**Matching a target minimum direct gap within a set of crystals that contain indium**

This page tracks a search through 15 crystals that contain indium for a minimum direct gap of 0.96 eV within 0.10 eV, with each candidate calculated separately in VASP at the TPSS level. Before these calculations, all structures were relaxed with PBE. The following table lists the mean atomic mass of all candidates, which is already available.

| candidate | structure | mean atomic mass (u) |
|---|---|---|
| In2Ge2O7 | C2/m | 44.3 |
| Al3InB2N6 | P3m1 | 25.1 |
| Al2GaInSb4 | Pm | 90.7 |
| AlGaIn2N4 | Cm | 47.8 |
| Al3InO6 | Cm | 29.2 |
| ScInN2 | C2/m | 46.9 |
| Al3InP4 | R3m | 40.0 |
| ScAlIn2N4 | P4mm | 44.7 |
| AlIn2Cu3O6 | C2/m | 45.3 |
| Ga3InP4 | R3m | 56.0 |
| LaIn2BO6 | R32 | 47.5 |
| Al2GaInO6 | R3 | 33.5 |
| ScInO3 | R32 | 41.6 |
| Al2In3Sb3P2 | Imm2 | 82.6 |
| NbInSn2O6 | Amm2 | 54.1 |

Since earlier results for crystals that contain indium show that those with a higher mean atomic mass mostly have a smaller minimum direct gap, we let the mean atomic mass guide which candidate comes next.

1. The search begins with Al3InO6, at 2.65 eV.
2. The target lies below this value. The next crystal should have a higher mean atomic mass, and NbInSn2O6, at 54.1 u, is chosen. Its result is 2.34 eV.
3. That is too high, so a crystal with a higher mean atomic mass is next: Al2In3Sb3P2, whose mean atomic mass is 82.6 u. It gives 0.32 eV.
4. Below target. The next choice is Ga3InP4, with a lower mean atomic mass of 56.0 u. Its result is 1.02 eV.

Since the result agrees with the target value, 0.96 eV, within the tolerance, this is the crystal we wanted.